# Selection from crystals that contain lithium by minimum direct gap

Which of 12 crystals that contain lithium has a minimum direct gap of 4.118 eV, within 0.100 eV? Candidates are calculated one after another with PBEsol in VASP.

The volume per atom of each candidate is known from earlier calculations and is listed below.

```
candidate,volume per atom (Å³)
Li5NCl2 (R-3m),13.300
Ba2LiScO4 (P4/mmm),16.884
Li2ZnCdP2 (R3m),16.820
Li2TaNbO6 (C2/m),11.916
Cs3LiIBrCl2 (P4/mmm),42.841
Li2NbSbO6 (P4/m),11.216
Li5AgCl6 (P-3m1),16.949
NaLi2LaBi2 (P-3m1),25.152
SrLi4CS (P-6m2),17.285
RbLi2CuO2 (I4mm),13.640
LiZnSb (P6_3mc),19.826
Li3VO4 (I-42m),10.520
```

The choice is guided by a trend seen in earlier results for crystals that contain lithium: as the volume per atom rises, the minimum direct gap mostly falls.

For SrLi4CS, the first candidate, the minimum direct gap comes out as 0.920 eV.

The result is too low. Li3VO4, whose volume per atom is smaller at 10.520 Å³, follows and gives 4.089 eV.

The crystal sought is thus identified after two runs.